### Biaxial strain in the (010) plane as a control on the band gap of Ba2ScNbO6 (Pmm2)

At which biaxial strain in the (010) plane does the band gap of Ba2ScNbO6 (Pmm2) reach 1.38 eV, within 0.02 eV? I answer this question with calculations using PBE in Quantum ESPRESSO 7.5. I did not relax the structures with the method used for the properties but beforehand, with PBEsol. Calculations are available only at the following settings: -1.2, 0, +1.2 and +2.4 %.

I started the search at 0 %, where the value comes out as 1.26 eV.

Being below the target, this result calls for a second run to establish the direction. At -1.2 % I obtain 1.11 eV.

The straight line through the previous two results meets the target near +1.0 %. I chose +1.2 % as the closest setting and obtained 1.39 eV.

This meets the target of 1.38 eV within the tolerance, which concludes the search.